Among 17 crystals that contain arsenic, we seek one whose mean nearest-neighbour distance is 2.225 Å within 0.020 Å, calculating candidates one by one with PBEsol in VASP.

For each candidate, the mean atomic mass is available beforehand, as shown below.

```
candidate,structure,mean atomic mass (u)
V2Ga3As3,R32,67
BiSb6As,R3m,127
AlInAs2,I-42d,73
GaAlAs2,Pmc2_1,62
ScInAs4N6,P3m1,45
Ca6Sb2AsN,Fm-3m,57
Zn4InAs3,P4/mmm,75
KEuAg2As2,P-3m1,93
Fe2Cu2AsP,P4mm,57
AlGaIn4As5P,Cm,80
ZrIrAs,half-Heusler,119
ZrHfAs4,Pmn2_1,95
Cu12As4S13,I-43m,51
Nb2SiAs,P6_3/mmc,72
GaIn5SbAs5,P3m1,95
MgZnAsBr,R3m,61
CoAs,Cmc2_1,67
```

For crystals that contain arsenic, previous results indicate that the mean nearest-neighbour distance tends to be larger when the mean atomic mass is higher. This tendency informs which candidate is tried.

The first candidate is CoAs, whose mean nearest-neighbour distance comes out at 2.306 Å. This is too high, so a crystal with a lower mean atomic mass is taken next: Ca6Sb2AsN, whose mean atomic mass is 57 u. It gives 2.660 Å. Against expectation, Ca6Sb2AsN lies further from the target than before, which shows that the mean atomic mass alone does not decide the outcome. We proceed with the search. To lower the result, a candidate with a lower mean atomic mass is needed, and ScInAs4N6 (45 u) is calculated next, giving 2.031 Å. On a linear estimate from the last two results, the target corresponds to a mean atomic mass of roughly 49 u. The closest remaining candidate is Cu12As4S13, at 51 u, which yields 2.228 Å. This crystal therefore meets the requirement, and the search is complete.